We look for the share of In replaced by Al at which InSb (zinc blende) has a volume per atom of 33.73 Å³. A deviation of up to 0.30 Å³ is accepted. The calculations use PBE in Quantum ESPRESSO 7.5. Calculations are available only at 0, 25, 50, 75 and 100 %.

The first setting tried is 75 %. The calculation gives 31.55 Å³.

This is too low. With one run, the right direction is unknown. The second run uses 50 %. Its result is 33.08 Å³.

The last step moved toward the target but fell short. So the next setting is 25 %, further along. The result is 34.82 Å³.

Between 25 % and 50 % the result passes the target of 33.73 Å³. Neither of these neighbouring settings lands within the tolerance. There is no further setting between them. The closest is 50 %, giving 33.08 Å³. Linear interpolation places the target at about 41 %.

The runs described above are summarized in the next table. Their order is the order in which they were made.

```
share replaced (%),volume per atom (Å³)
75,31.55
50,33.08
25,34.82
```